### Searching crystals of three elements for a target mean nearest-neighbour distance

This protocol describes a search through 10 crystals of three elements for a mean nearest-neighbour distance of 1.8839 Å, within 0.0300 Å. The candidates are calculated one by one with Quantum ESPRESSO at the PBEsol level.

We already know the mean atomic mass of all candidates, as listed here.

```
candidate  structure  mean atomic mass (u)
MnRh2Sn      Heusler                    95
CoNi2Pd         P2/m                    71
VSiGe           P4mm                    51
Zr4HfN5         I4/m                    61
GaAuS2          R-3m                    83
ZnGeS2          R-3m                    51
Ni2AgAu         P2/m                   106
VSi3C4          P3m1                    23
Ta2Pt6Si         P-6                   173
B2TeC          I-42d                    40
```

Earlier results for crystals of three elements show that those with a higher mean atomic mass mostly have a larger mean nearest-neighbour distance. This guides the choice of the next candidate. Run 1: MnRh2Sn, which gives 2.6870 Å. Too high. The next candidate should have a lower mean atomic mass, so we take VSi3C4, whose mean atomic mass is 23 u. Result: 1.8897 Å. VSi3C4 meets the target of 1.8839 Å with 1.8897 Å. The search took two runs.